A target ionisation energy among films with (110) faces

The question is which of 9 films with (110) faces has an ionisation energy of 6.0 eV, within 0.1 eV. The ionisation energy is calculated one candidate at a time with PBE in VASP 6.6.1. Earlier calculations provide one band gap per candidate. The table lists these values.

```
candidate      crystal structure              film  band gap (eV)
CsI(110)               CsCl type            16.5 Å          3.343
Lu2Si2O7(110)               C2/m            15.9 Å          4.191
GePb(110)            zinc blende             4.6 Å          0.315
Ta2O5(110)                  Cmmm            11.1 Å          2.364
SiGe(110)            zinc blende  15.9 Å, H-capped          0.926
SnPbTe2(110)              P4/mmm            19.4 Å          0.661
ZnS(110)             zinc blende             7.7 Å          2.422
SnTe(110)              rock salt            13.6 Å          0.443
KAg3Se2(110)                C2/m             4.2 Å          2.116
```

Earlier results indicate a rule for films with (110) faces. Those with a larger band gap mostly show a higher ionisation energy. The search relies on this rule. The search begins with SnTe(110), which gives an ionisation energy of 4.5 eV. This is too low. A crystal with a larger band gap is next: ZnS(110), with 2.422 eV. It gives 6.1 eV. The tolerance is met by this crystal. The search took two runs in total.